Which of the 10 crystals that contain zinc has a mean nearest-neighbour distance of 2.807 Å, within 0.030 Å, is found by calculating candidates in turn with PBEsol in the unnamed code. Known in advance for every candidate: the mean atomic mass.

<table>
<tr><th>candidate</th><th>structure</th><th>mean atomic mass (u)</th></tr>
<tr><td>ZnBeS2</td><td>Pmc2_1</td><td>34.63</td></tr>
<tr><td>SrZn3Cu2</td><td>P6/mmm</td><td>68.48</td></tr>
<tr><td>Mn2ZnS3</td><td>C2/c</td><td>45.24</td></tr>
<tr><td>TaZn2N3</td><td>C2/m</td><td>58.96</td></tr>
<tr><td>Zn3Sb2</td><td>Pn-3m</td><td>87.93</td></tr>
<tr><td>ZnCdSi2Bi4</td><td>I-4</td><td>133.73</td></tr>
<tr><td>ScZnTl</td><td>P6_3/mmc</td><td>104.91</td></tr>
<tr><td>Zn5CdTe3Se3</td><td>P31m</td><td>88.25</td></tr>
<tr><td>ZnAlSeN</td><td>R3m</td><td>46.34</td></tr>
<tr><td>Zn5CuO6</td><td>P3m1</td><td>40.54</td></tr>
</table>

Earlier results for crystals that contain zinc show that those with a higher mean atomic mass mostly have a larger mean nearest-neighbour distance. This guides the choice of the next candidate. The search begins with SrZn3Cu2, which gives 2.638 Å. The value is below the target. The next candidate, Zn3Sb2, has a higher mean atomic mass of 87.93 u and yields 2.703 Å. The last result is too low, so the next candidate has a higher mean atomic mass: ScZnTl, with 104.91 u. It gives 2.793 Å. The result is within the tolerance, so this is the crystal that was looked for.